For a set of 14 crystals that contain titanium, the task is to find one with a formation energy of -1.8324 eV/atom, within 0.1000 eV/atom. Candidates are calculated one by one with SevenNet-l3i5 in SevenNet.

The table below lists the mean nearest-neighbour distance of every candidate, taken from earlier calculations.

| candidate | mean nearest-neighbour distance (Å) |
|---|---|
| TiGeO3 (cubic perovskite) | 2.1010 |
| TiGe2SnO6 (Amm2) | 1.9169 |
| TiSiN2O (Cc) | 1.7195 |
| La3TiAl2O9 (P4/mmm) | 2.0670 |
| HfTiF6 (Fm-3m) | 2.0261 |
| BaTi2PbO6 (Imm2) | 2.0280 |
| TiAl6W (P4/mmm) | 2.6993 |
| TiAl (R-3m) | 2.8653 |
| TiSiO4 (P-3m1) | 1.6987 |
| Ti3Al (I4/mmm) | 2.8198 |
| TiN (rock salt) | 2.1255 |
| TiPd7 (Fm-3m) | 2.7904 |
| ZrTiH2 (Pm) | 1.9168 |
| La2Ti2O7 (Cmc2_1) | 1.9824 |

Earlier results for crystals that contain titanium show that those with a larger mean nearest-neighbour distance mostly have a higher formation energy. This was used to guide the choice of the next candidate.

The first candidate is La2Ti2O7, and its formation energy comes out as -3.3409 eV/atom. Too low, so a crystal with a larger mean nearest-neighbour distance is tried: TiAl6W, at 2.6993 Å, which gives -0.3196 eV/atom. Too high, so a crystal with a smaller mean nearest-neighbour distance is tried: TiN, at 2.1255 Å, which gives -1.7830 eV/atom. This is within the tolerance, and the search ended after three runs with this crystal.